Calculations with PBEsol, done in the unnamed plane-wave code, are used to find the thickness of a film with (110) faces at which the mean nearest-neighbour distance of LiGaAu (half-Heusler) comes to 2.518 Å, within a tolerance of 0.002 Å. For reference, the available settings are 6.4, 10.6, 14.9 and 19.1 Å, and no others.

A first run is made at 19.1 Å. The result is 2.563 Å. A value above the target at the outermost setting leaves settings on one side only. The next, 14.9 Å, yields 2.553 Å. The target is still ahead in the same direction. A run at 6.4 Å gives 2.517 Å. The value is now close enough to 2.518 Å, and the search ends after three runs.